## SiGe (wurtzite): setting the band gap by changing the thickness of a hydrogen-capped film with (10-10) faces

This search looks for the thickness of a hydrogen-capped film with (10-10) faces at which the band gap of SiGe (wurtzite) comes to 0.84 eV, within 0.02 eV. Each run uses r2SCAN in VASP. Only the values 6.8, 10.1, 13.5 and 16.9 Å can be sampled in the calculations.

The first run, at 13.5 Å, gives 0.93 eV.
This is too high. One run does not show which way to go, so a second run is made at 6.8 Å. It gives 1.28 eV.
The last change moved the value away from the target. At 16.9 Å, on the other side, the result is 0.85 eV.
This is within the tolerance of the target. The search ends here.